Using LDA in VASP, we searched for the biaxial strain in the (0001) plane at which the mean nearest-neighbour distance of In2SbP (P3m1) came to 2.603 Å, within 0.001 Å. Because runs were possible at -1, -0.5, 0, +0.5 and +1 % only, the search was restricted to this set of settings.

I started at 0 %, which gave 2.600 Å. At this point the value was too low. From physics, stretching a crystal usually moves its atoms apart. Following this, +0.5 % was run next and gave 2.605 Å. In the end no available setting worked. The target, 2.603 Å, was between the values from 0 % and +0.5 %, and both missed the tolerance. The best of these was +0.5 % at 2.605 Å. A linear fit between the two results suggested about +0.30 %.